### A search over biaxial strain in the (001) plane for a chosen volume per atom of BaSrMo2O6 (P4/mmm)

Calculations with PBE in CP2K 2026.2 were used to determine at which biaxial strain in the (001) plane the volume per atom of BaSrMo2O6 (P4/mmm) came to 12.84 Å³, within 0.03 Å³. Runs could be performed only at -3.6, -2.4, -1.2 and 0 %.

A first run was made at 0 % and gave 13.30 Å³. Because stretching a crystal usually gives it more volume, and the value obtained so far was too high, the appropriate next setting was −2.4 %. It gave 12.86 Å³. Since this fell within the tolerance, the search stopped after two runs.